The aim was to find which of 11 films with (11-20) faces that contain arsenic has an electron affinity of 4.593 eV to within 0.030 eV. Candidates were calculated one after another with CP2K 2026.2 at the PBE+D3 level. The atomic positions and cell parameters had been optimized with PBEsol before these calculations were performed. The band gap of each candidate, as known from earlier calculations, is listed in the following table.

```
candidate           crystal structure    film  band gap (eV)
Ga3Sb2As(11-20)                  P3m1   4.2 Å          1.120
MgGeAsP(11-20)                    R3m   4.0 Å          1.311
AlInAsP(11-20)                   P3m1   4.1 Å          1.931
AlGa2As3(11-20)                  P3m1   8.0 Å          1.039
AlGaAsN(11-20)                    R3m   7.1 Å          0.468
GaIn4As3P2(11-20)                 R3m   6.3 Å          0.462
Al2AsP(11-20)                     R3m   7.9 Å          1.259
Al2SbAs(11-20)                   P3m1   6.3 Å          0.529
Ga2In3As2P3(11-20)                R3m   8.2 Å          1.240
Al5As4P(11-20)                    R3m   8.0 Å          1.183
GaAs(11-20)                  wurtzite  12.0 Å          1.162
```

Candidates were selected with the help of earlier results for films with (11-20) faces that contain arsenic, which show that a larger band gap mostly coincides with a smaller electron affinity. For Al5As4P(11-20), the first candidate, the electron affinity was calculated as 4.346 eV. This result is too low, so a crystal with a smaller band gap was chosen next: AlGa2As3(11-20), whose band gap is 1.039 eV. It gave 4.064 eV. With AlGa2As3(11-20), the result departed from the target despite the rule of thumb, so the band gap is evidently not decisive on its own. The search was then continued. A crystal with a smaller band gap was required, since the result was too low. For GaIn4As3P2(11-20), with 0.462 eV, the calculation yielded 4.569 eV. With this value, the crystal sought was found, and no further candidates were examined.